Calculations with Stillinger-Weber in LAMMPS were used to determine the biaxial strain in the (0001) plane at which Zn3CdHgS5 (R3m) attains an in-plane stress of 2.2 GPa, within 0.2 GPa. Only the settings -1.6, -0.8, +0.8 and +1.6 % are accessible in the present set of runs.

At -0.8 %, the initial calculation yields -1.1 GPa. At this stage the result was too low. It is known that more stretching needs more tensile stress, so +0.8 % was chosen next, giving 1.2 GPa. Linear estimation from the last two results places the target near +1.50 %, so we ran +1.6 %, which yields 2.3 GPa. The result agrees with the target of 2.2 GPa within the tolerance, so the search stopped here.

All calculations from this search appear in the following table, in the order in which they were run.

```
strain (%)  in-plane stress (GPa)
-0.8                         -1.1
0.8                           1.2
1.6                           2.3
```